## How the pressure sets the change in volume per atom of MoSi2 (I4/mmm)

We want to find the pressure at which the change in volume per atom of MoSi2 (I4/mmm) reaches -2.434 %, within 0.200 %. To answer this, we run PBEsol calculations in VASP. For this question, results are available only for 3, 6, 9 and 12 GPa.

Our starting point is 9 GPa. There the result is -3.716 %. This is too low, and a single run does not tell us which way to go, so we make a second run at 3 GPa. It gives -1.323 %. A straight line through the last two runs reaches the target at about 5.8 GPa. The nearest setting available is 6 GPa, which gives -2.558 %. Since this falls within the tolerance, the search ends after three runs.